**A search through crystals of space group P6_3mc for a given volume per atom**

Which of 10 crystals of space group P6_3mc has a volume per atom of 12.53 Å³, within 0.60 Å³? We calculate the volume per atom for one candidate at a time. Each run uses rev-vdW-DF2 in VASP 6.6.1. For all candidates, the mean atomic mass is known in advance. It is listed below.

```
candidate  mean atomic mass (u)
Ga2TeSe                   86.50
GaInS2                    62.17
MnTe2                    103.38
TiSe2                     68.60
NbSiC2                    36.25
PtSeS                    102.04
TiS2                      37.33
WTeSe                    130.14
TiSiC2                    24.99
TiTe2                    101.02
```

The choice is guided by earlier results for crystals of space group P6_3mc. In those, the mean atomic mass and the volume per atom mostly increase together. A higher mean atomic mass therefore points to a larger volume per atom. The first calculation is for TiTe2. It gives 27.01 Å³. The result is above the target. The next candidate should have a lower mean atomic mass. We take TiSiC2, whose mean atomic mass is 24.99 u. It gives 11.74 Å³. By a straight line through the last two results, we need a mean atomic mass of about 28.92 u. NbSiC2 has 36.25 u, the nearest value left. Its result is 12.31 Å³. This crystal meets the tolerance. The search ends after three runs.